Using PET-OMat-S in UPET, we search for the biaxial strain in the (010) plane that gives CrMoB8 (C2/m) a volume per atom of 8.16 Å³, within a tolerance of 0.02 Å³. In this set of calculations, runs are possible at 0, +1, +2 and +3 % and nowhere in between.

The first run, at 0 %, gives 8.02 Å³.

We are too low at the moment. Recall that stretching a crystal usually gives it more volume. Following that, we try +1 % next, which gives 8.15 Å³. That meets the target, so we stop after two runs.